# Search over biaxial strain in the (010) plane for a chosen band gap of Cs3I2Br (C2/m)

This search determined the biaxial strain in the (010) plane at which the band gap of Cs3I2Br (C2/m) equalled 3.63 eV within 0.01 eV, using PBEsol in CP2K. Only the settings 0, +1, +2 and +3 % were open to calculation.

The first run, at 0 %, gave 3.69 eV. The value from the first run was too high, and that run had already used a setting at the limit of the range. This left settings on one side only. The run with +2 % gave 3.56 eV. A linear estimate from the last two runs gave about +0.9 %, and the calculation was therefore made at +1 %, the nearest setting, yielding 3.63 eV. The result lay within the tolerance around the target of 3.63 eV, so no further run was made.